At which pressure does the volume per atom of Sr2HfSnO6 (P4/m) come to 13.07 Å³, within 0.06 Å³? Calculations with CHGNet 0.3.0+D3(BJ) in the chgnet package give the answer. Results can be looked up for the settings 0, 4, 8 and 12 GPa, but not for any intermediate setting.

Starting at 8 GPa, we obtain 12.96 Å³. We know that pressure lowers the volume per atom. With the value too low, the next run uses 0 GPa and gives 13.60 Å³. The runs at 0 GPa and 8 GPa fall on either side of the target. A run at 4 GPa, in between, gives 13.26 Å³. The closest result is 12.96 Å³, obtained with 8 GPa. That setting and its neighbour form the pair 4 GPa and 8 GPa, whose results bracket 13.07 Å³ without either falling within the tolerance. A straight line between them meets the target at approximately 6.5 GPa.